Search for a target transverse speed of sound among crystals that contain gadolinium

For 10 crystals that contain gadolinium, the question is which one reaches a transverse speed of sound of 2.84 km/s within 0.08 km/s. One candidate after another is calculated with PBEsol, using the unnamed code.

Each candidate's mean atomic mass, known beforehand, is given in the following table.

| candidate | mean atomic mass (u) |
|---|---|
| GdYSc2O6 (Pmn2_1) | 43.21 |
| GdAg (CsCl type) | 132.56 |
| GdGaO3 (R3c) | 54.99 |
| GdScO3 (Pnma) | 50.04 |
| Ce2GdO3 (P-3m1) | 80.91 |
| GdP (rock salt) | 94.11 |
| GdY3Sc4O12 (Pm) | 39.79 |
| GdCu (CsCl type) | 110.40 |
| Gd2O3 (P-4m2) | 72.50 |
| GdGaO3 (C2/m) | 54.99 |

For crystals that contain gadolinium, earlier results indicate that the transverse speed of sound is mostly lower where the mean atomic mass is higher. This trend guides the choice.

For the first candidate, GdY3Sc4O12, the transverse speed of sound comes out as 3.97 km/s. This is too high, so a crystal with a higher mean atomic mass comes next: Ce2GdO3, whose mean atomic mass is 80.91 u. It gives 3.14 km/s. Joining the last two results by a straight line gives a mean atomic mass of roughly 95.77 u for the target. With a mean atomic mass of 94.11 u, GdP is the closest of those left, and its result is 2.89 km/s. The target is met by GdP, which gives 2.89 km/s. In total, three runs were needed.